Runs with vdW-DF-cx in SIESTA were used to locate the biaxial strain in the (0001) plane at which the volume per atom of Mg4Te3Se (P3m1) equals 32.65 Å³ to within 0.04 Å³. The set of possible settings is fixed: -0.75, 0, +0.75 and +1.5 %.

The first run, at 0 %, gives 32.17 Å³. So far the value is too low. The next setting follows from the fact that stretching a crystal usually gives it more volume, which points to +0.75 %. Its result is 32.43 Å³. From the last two runs, a linear estimate lands at about +1.38 %. At +1.5 %, the closest setting available, the result is 32.67 Å³. That is within the tolerance, so the search stops here.